How the pressure can be chosen to give CoI2 (CdI2 type) a required density

In this example we ask at which pressure the density of CoI2 (CdI2 type) reaches 6.73 g/cm³, within 0.02 g/cm³. We answer the question with calculations using rev-vdW-DF2 in VASP. Only the settings 0, 0.5, 1 and 2 GPa are available for the calculations.

We begin at 0 GPa and obtain 6.49 g/cm³.

The current value is too low. From physics we expect the following: pressure raises the density. Following this, we continue with 1 GPa and obtain 6.72 g/cm³.

Since this value is close enough to the target of 6.73 g/cm³, the search is complete. It took two runs.